The search for a specified density among crystals that contain cobalt

We look among 10 crystals that contain cobalt for one with a density of 6.17 g/cm³, within 0.20 g/cm³. The candidates are calculated one after the other with SevenNet-l3i5, using SevenNet. For each candidate we already know the mean atomic mass, as listed below.

```
candidate     structure  mean atomic mass (u)
CoRu               P3m1                  80.0
CoNiF4             Cmmm                  32.3
MnAl5Co2NiPt         Pm                  56.1
CoNiSi4            Pmmn                  38.3
CoSi               Pnma                  43.5
Ta2Al3Co           R-3m                  83.6
GaFe2Co         Heusler                  60.1
Co2NiRhP2         P-62m                  56.9
Al2Tl2CoAu         R-3m                 119.8
Al8CoNi3         P4/mmm                  37.6
```

The choice is guided by earlier results for crystals that contain cobalt, in which those with a higher mean atomic mass mostly have a higher density as well.

The first candidate is CoNiSi4, whose density comes out as 4.91 g/cm³. That is too low, so the next candidate is a crystal with a higher mean atomic mass: MnAl5Co2NiPt, whose mean atomic mass is 56.1 u. It gives 7.41 g/cm³. The last two results, taken on a straight line, point to a mean atomic mass of about 47.3 u. We therefore take CoSi, whose mean atomic mass of 43.5 u is nearest, and obtain 6.23 g/cm³. This crystal is therefore the one we were looking for, and no further candidates need checking.